The volume per atom of BaSrHf2O6 (P4/mmm) is to be brought to 14.00 Å³, within 0.02 Å³, by choosing the strain along [001] under uniaxial stress. Calculations use PBEsol in VASP 6.6.1. Only the settings -2, -1, 0, +1 and +2 % are available for calculation.

Run 1 is at 0 % and gives 14.04 Å³.

The last result was too high. The relevant physical fact is that stretching a crystal usually gives it more volume. Accordingly, −2 % was chosen next. This run gave 13.86 Å³.

The target is bracketed by the runs at −2 % and 0 %. The run at −1 % yields 13.95 Å³.

The results for −1 % and 0 % lie on either side of the target of 14.00 Å³. These two settings are neighbours in the available set. Both results miss the tolerance. The nearer one belongs to 0 % and equals 14.04 Å³. The target would be reached at about −0.4 % on a straight line between them.